### Finding the pressure that gives Cu2AgSn (R3m) a chosen mean nearest-neighbour distance

We want to find the pressure at which Cu2AgSn (R3m) has a mean nearest-neighbour distance of 2.5919 Å, give or take 0.0040 Å. To do so, we run calculations with r2SCAN in VASP. Only the following settings can be computed: 0, 2, 4 and 8 GPa.

Starting at 0 GPa, the calculation returns 2.6275 Å.

It is known that pressure usually brings the atoms closer together. Because the result obtained so far is too high, the next run uses 2 GPa, and it yields 2.6138 Å.

Following a straight line through the latest two runs leads to roughly 5.2 GPa. At 4 GPa, the closest setting, the value is 2.6010 Å.

Still short of the target, we push on to 8 GPa. The run there yields 2.5785 Å.

The target of 2.5919 Å falls in the gap between two neighbouring settings, 4 GPa and 8 GPa. Both results stay outside the tolerance, so no setting qualifies. The best available is 4 GPa, giving 2.6010 Å, while a straight-line estimate between the two points to about 5.6 GPa.